The goal was to find, among 14 crystals that contain aluminium, a crystal with a density of 3.657 g/cm³, give or take 0.070 g/cm³. Candidates were calculated one by one with rigid-ion Morse in LAMMPS. The table gives the mean atomic mass of each candidate, known in advance.

| candidate | structure | mean atomic mass (u) |
|---|---|---|
| LiAlSn2O6 | P4/mmm | 37 |
| Li2ScAlO4 | P-3m1 | 19 |
| ScAlO3 | R3 | 24 |
| MgAl2SnO6 | R32 | 29 |
| ScZnAlO4 | Imma | 29 |
| LiAlO2 | I4_1/amd | 16 |
| MgZrAl2O6 | Pmma | 27 |
| SrAl2SnO6 | P4/mmm | 36 |
| MgAl2O4 | R3m | 20 |
| SrTiAl2O6 | P4/mmm | 29 |
| Al2NiO4 | spinel | 25 |
| SrTiAl2O6 | R32 | 29 |
| MgAl2O4 | I4/mmm | 20 |
| Al4SiO8 | C2/m | 20 |

Previous calculations on crystals that contain aluminium had shown a tendency for the density to be higher when the mean atomic mass was higher. That tendency guided which candidate came next.

1. First came LiAlO2, and its density turned out to be 3.514 g/cm³.
2. With the result too low, the next pick was MgAl2O4 (R3m), whose mean atomic mass was higher at 20 u. It gave 3.637 g/cm³.

This crystal met the target, and the search ended there.